Target density in crystals that contain lithium

Which of 16 crystals that contain lithium has a density of 7.9 g/cm³ within 0.3 g/cm³? Candidates calculated in turn with WC using SIESTA. Candidates with their known mean atomic mass:

| candidate | structure | mean atomic mass (u) |
|---|---|---|
| Li2CoGeO4 | P2/m | 26.2 |
| LiPt2 | cubic Laves | 132.4 |
| Li3Au | Fm-3m | 54.4 |
| LiH | rock salt | 4.0 |
| Li3AlGa2SO5 | P1 | 24.9 |
| LiBr | rock salt | 43.4 |
| Li2NbBiO6 | R-3 | 41.2 |
| Li2AgF3 | C2/m | 29.8 |
| Li2HCl | R-3m | 12.6 |
| LiNbO3 | R3c | 29.6 |
| LiAlGe | P4/nmm | 35.5 |
| LiHf2InO6 | R3 | 57.5 |
| Li2I3 | R-3c | 78.9 |
| LiAl | Fd-3m | 17.0 |
| LiPd2Ge | Heusler | 73.1 |
| K2Li2TeS | Imma | 42.0 |

Guide for the search: in earlier results for crystals that contain lithium, density mostly rises with mean atomic mass, a higher mean atomic mass going with a higher density.

LiNbO3 first. Result 4.6 g/cm³. This is too low, so the next candidate has a higher mean atomic mass: LiHf2InO6, with 57.5 u. It gives 7.9 g/cm³. This crystal fits. No further candidates checked.